To answer at which biaxial strain in the (110) plane the minimum direct gap of CsCl (CsCl type) reaches 4.841 eV within 0.006 eV, runs with PBEsol in Elk 10.4.9 are carried out. Prior to the calculations reported here, each structure was relaxed with PBE. Only the settings -0.75, 0, +0.75 and +1.5 % were available for the runs.

First, 0 % is tried, giving 4.816 eV. This is too low, and a single run does not show which way to go, so a second run is made at +1.5 %. It gives 4.727 eV. The last two runs, joined by a straight line, place the target at about -0.42 %. At -0.75 %, the nearest setting to that, the result is 4.838 eV. The tolerance is satisfied at this point, which concludes the search.